The task is to find the biaxial strain in the (11-20) plane at which the in-plane stress of AgPd (P3m1) reaches -2.180 GPa, within 0.400 GPa. We answer this with PET-OMat-S calculations in UPET. Calculations are available only at the following settings: -2.4, -1.2, +1.2 and +2.4 %.

At -2.4 %, the first calculation gives -3.749 GPa.

The next run uses -1.2 %. It was chosen because the value so far is too low and because more stretching needs more tensile stress. The result is -2.081 GPa. That is close enough to -2.180 GPa to fall within the tolerance, and the search stops after two runs.